We look for the pressure that brings the mean nearest-neighbour distance of TiMoCN (R3m) to 2.0849 Å, with a tolerance of 0.0010 Å, using LDA calculations in VASP 6.6.1. The set of available settings is limited to 0, 3, 6 and 9 GPa.

At 0 GPa, the first calculation gives 2.0992 Å.

At this stage the value is too high. We know that pressure usually brings the atoms closer together, so we move to 6 GPa and obtain 2.0874 Å.

The direction was right but the step too short, so we continue to 9 GPa, which gives 2.0819 Å.

Between 6 GPa and 9 GPa the result passes through 2.0849 Å, but neither setting gives a value within the tolerance. The nearer one is 6 GPa, with 2.0874 Å. On a straight line between the two results, the target would sit at approximately 7.4 GPa.